Target: an effective electron mass of 0.812 mₑ within 0.030 mₑ, among 11 crystals of space group P3m1. Each candidate is calculated in turn with PBE in VASP 6.6.1.

Known band gaps of the candidates, taken from earlier calculations, are listed below.

```
candidate    band gap (eV)
Ga5In3P8             0.621
LaLuS3               2.075
Ba2Ti3PbO9           2.562
Mg2Zn4Se5S           1.472
Cd4Te3Se             0.316
Mg6TeSe5             1.566
SiC3O8               2.108
Al5GaP6              1.556
MgPbTeSe             0.860
YAl5N6               2.550
Mg3ZnHg2Se6          0.448
```

Among crystals of space group P3m1, those with a larger band gap have mostly had a larger effective electron mass in earlier results, which guides the search. Candidate 1 is Ba2Ti3PbO9, with an effective electron mass of 1.978 mₑ. Above the target, so a smaller band gap is tried next. MgPbTeSe, at 0.860 eV, gives 0.388 mₑ. A straight line through the last two results puts the target at a band gap of about 1.314 eV. Nearest among those left is Mg2Zn4Se5S (1.472 eV), giving 0.140 mₑ. For Mg2Zn4Se5S the value went the wrong way, so band gap is not the only factor. Continuing. Since the result falls short, the next pick has a larger band gap: SiC3O8 at 2.108 eV, yielding 0.808 mₑ. This crystal is the one looked for, and the search ends here.